Search over pressure for the wanted density of CoSe (NiAs type)

For CoSe (NiAs type), we are looking for the pressure that gives a density of 8.056 g/cm³ within 0.020 g/cm³. Each run is a vdW-DF-C09 calculation in SIESTA 5.4.2. The available settings are 0, 2, 4 and 8 GPa, and nothing in between can be run.

At 2 GPa, the starting point, the result is 7.943 g/cm³. So far the result is too low. Since pressure raises the density, we moved to 4 GPa next, and that gave 8.062 g/cm³.

That is within the tolerance, so the search ends here after two runs. An interpolation between the runs puts the setting for exactly 8.056 g/cm³ at about 3.90 GPa.